We search 12 crystals of space group R-3m for a c-axis Drude plasma energy of 3.92 eV, within 0.30 eV, calculating one candidate after another with PBE as implemented in VASP 6.6.1.

Earlier calculations give the Fermi velocity of each candidate, as listed below.

| candidate | mean Fermi velocity (×10⁵ m/s) |
|---|---|
| Ba2N | 2.81 |
| TaNbP2 | 6.15 |
| Al2PN | 8.16 |
| Al2SbP | 8.60 |
| In2Ag | 10.84 |
| Ca2N | 4.60 |
| Co3Cu | 2.98 |
| Ga2Ag | 11.10 |
| TaNbB2 | 5.92 |
| Al2AsP | 7.11 |
| HfTaC2 | 7.38 |
| TiTaGe2 | 3.98 |

Earlier work on crystals of space group R-3m suggests a helpful rule for them: where the Fermi velocity is higher, the c-axis Drude plasma energy is mostly higher as well. This guides the choice.

1. First up is TaNbP2, which gives 7.70 eV.
2. With the result above the target, we try Ba2N, whose Fermi velocity of 2.81 ×10⁵ m/s is lower. Its result is 0.81 eV.
3. A straight line through the last two results puts the target at a Fermi velocity of about 4.32 ×10⁵ m/s. Of the remaining candidates, Ca2N (4.60 ×10⁵ m/s) comes closest, and it gives 0.94 eV.
4. Since the result is below the target, the next candidate should have a higher Fermi velocity. We pick TaNbB2 (5.92 ×10⁵ m/s), which gives 4.20 eV.

It therefore matches the target of 3.92 eV, and the search is complete.